Finding the share of La replaced by Bi at which LaInO3 (Pnma) reaches a wanted formation energy

Using Quantum ESPRESSO with PBEsol, we search for the share of La replaced by Bi at which the formation energy of LaInO3 (Pnma) equals -1.6809 eV/atom, allowing 0.0600 eV/atom. Runs can be performed at 0, 25, 50, 75 and 100 %, but not at any intermediate setting.

Our first run is at 25 % and gives -2.2757 eV/atom. The value is below the target. A second run at 0 % is needed to find the direction, and gives -2.5687 eV/atom.

Fitting a straight line to the last two runs gives about 76 %. Running at 75 %, the nearest setting, yields -1.6927 eV/atom. The result falls within the tolerance, and no further runs are needed.